Which of the crystals of space group Cc that contain sulfur has the wanted lattice parameter c

The task is to find, among 11 crystals of space group Cc that contain sulfur, a crystal with a lattice parameter c of 7.42 Å, to within 0.09 Å. Each candidate is calculated separately with r2SCAN in the unnamed code. The mean atomic mass needs no new calculation. Its values for all candidates are:

| candidate | mean atomic mass (u) |
|---|---|
| GaCuSeS | 61.1 |
| Li2GeS3 | 30.4 |
| GaCuTeS | 73.2 |
| MgAg2SnTe3S | 96.7 |
| Ga2TeSeS | 75.6 |
| Ag2HgSnTe3S | 118.7 |
| CdAg2SnTe3S | 107.7 |
| InCuSeS | 72.3 |
| AlGaTeS2 | 57.7 |
| ScBSO2 | 24.0 |
| GaCdCuS3 | 57.0 |

The search is guided by earlier results for crystals of space group Cc that contain sulfur: where the mean atomic mass is higher, the lattice parameter c is mostly larger too.

First we calculate GaCuTeS: the lattice parameter c is 6.85 Å. We need a higher value and therefore a higher mean atomic mass. The next candidate, MgAg2SnTe3S (96.7 u), yields 8.92 Å. The last two results, joined by a straight line, point to a mean atomic mass near 79.7 u. Running Ga2TeSeS, whose mean atomic mass of 75.6 u is the nearest among those left, gives 7.22 Å. The search ends without a match. Based on the results so far and the search rule, the wanted crystal should have a mean atomic mass between 75.6 u and 96.7 u, but none of the untried candidates falls in that range. The closest result came from Ga2TeSeS, with 7.22 Å.